Candidates from a set of 11 crystals of space group I4mm are calculated one at a time with r2SCAN in the unnamed code, until one shows a bulk modulus of 157.9 GPa within 7.0 GPa. We collect the formation energy of the candidates, taken from earlier calculations, in the following table.

```
candidate	formation energy (eV/atom)
Fe2Si3Ge	-0.09
VWGe	-0.02
MoSiGe	-0.26
BaSr2CaSb2O	-1.81
WSiGe	-0.06
Ca4BiAsO	-1.84
TaWGe	0.07
TiWGe	-0.21
Ca4BiPO	-1.81
Ca4BiSbO	-1.80
Nb2V2Si4As3P	-0.55
```

The choice follows a trend from earlier results for crystals of space group I4mm: those with a higher formation energy mostly show a higher bulk modulus.

1. For VWGe, the first candidate, we obtain a bulk modulus of 220.6 GPa.
2. The value exceeds the target, and we choose Nb2V2Si4As3P, whose formation energy is lower at -0.55 eV/atom. It gives 162.0 GPa.

This crystal is the one sought, and the search ends.